At which pressure does the electron mean free path at 300 K of Ag (fcc) come to 61 nm, within 1 nm? We settle this by calculations with PBEsol in the unnamed plane-wave code. Calculations are available only at the following settings: 0, 5, 10, 15 and 20 GPa.

At 5 GPa, the first run gives 59 nm.

The value is too low, and the direction to move is not yet known, so a second run follows at 0 GPa. It yields 52 nm.

The last step went the wrong way, so we go to the other side, to 10 GPa, which gives 64 nm.

The two neighbouring settings 5 GPa and 10 GPa bracket the target of 61 nm, and neither comes within the tolerance. The nearer result belongs to 5 GPa and equals 59 nm. Drawing a straight line between the two results suggests that the target would be reached at about 7.0 GPa.